The goal is a crystal with a formation energy of −1.41 eV/atom, within 0.03 eV/atom, from among 9 crystals of space group Pm. Each candidate is computed separately using PBE+D3(BJ) in GPAW.

For each candidate, the mean nearest-neighbour distance is already available from previous calculations.

```
candidate   mean nearest-neighbour distance (Å)
Ta2Se3S                                  2.5256
Bi2TeSeS                                 2.8853
TaReS4                                   2.4008
VSnSe3S                                  2.4910
ZrHfS6                                   2.3417
Ti2W2Se5S3                               2.4607
V2W2Se5S3                                2.4113
Ga4Te2SeS                                2.4817
W3MoTe7S                                 2.6774
```

The choice is guided by earlier results for crystals of space group Pm. In these, a larger mean nearest-neighbour distance mostly accompanies a higher formation energy.

For the first candidate, Bi2TeSeS, the calculated formation energy is −0.34 eV/atom.

This is too high, so a crystal with a smaller mean nearest-neighbour distance is next: V2W2Se5S3, with 2.4113 Å. It gives −0.74 eV/atom.

The result exceeds the target. The next candidate should have a smaller mean nearest-neighbour distance, and ZrHfS6, at 2.3417 Å, is chosen. It yields −1.39 eV/atom.

ZrHfS6 meets the target with −1.39 eV/atom.